The question was what pressure brings the volume per atom of ZrHfO4 (P-4m2) to 10.796 Å³, give or take 0.030 Å³. I searched for the answer with r2SCAN in VASP 6.6.1. Of all the settings, only 0, 3, 6, 9 and 12 GPa are open to me for runs.

I started at 0 GPa and got 11.108 Å³.

The last result was too high, and since pressure lowers the volume per atom, 6 GPa was the sensible next setting. That run gave 10.801 Å³. Close enough to the target, so I stopped here.